### Determination of the share of P replaced by Si at which TaNbP2 (Pc) attains a specified lattice parameter a

A value of the share of P replaced by Si is sought for which TaNbP2 (Pc) has a lattice parameter a of 4.705 Å, within 0.002 Å. The lattice parameter a is calculated with PBEsol using GPAW 26.7.0. Runs are limited to the following settings: 0, 6.25, 12.5 and 25 %.

Starting at 12.5 %, the calculation yields 4.713 Å. Too high a value is obtained, and with one run alone the direction cannot be judged. A second run at 0 % gives 4.690 Å. On a straight line through the last two results the target lies near 8.2 %. This is approximated by 6.25 %, which gives 4.706 Å. With this result inside the tolerance, the search is complete after three runs.